### Locating the number of layers that yields a desired minimum direct gap for MgCl2 (CdI2 type)

At which number of layers does the minimum direct gap of MgCl2 (CdI2 type) reach 6.727 eV, within 0.020 eV? We answer this with rSCAN calculations in VASP 6.6.1. Before the calculations, each crystal structure was relaxed with rev-vdW-DF2. Only the settings 1, 2, 3 and 4 layers are admissible for the calculations.

At 1 layer, the initial calculation yields 6.934 eV.

The first run used a setting at one end of the available range and gave a value above the target, so only settings on one side remain. The next run, at 3 layers, gives 6.544 eV.

With the target bracketed by 1 layer and 3 layers, the next run is at 2 layers. It yields 6.740 eV.

The result is close enough to the target of 6.727 eV, so no further runs are needed.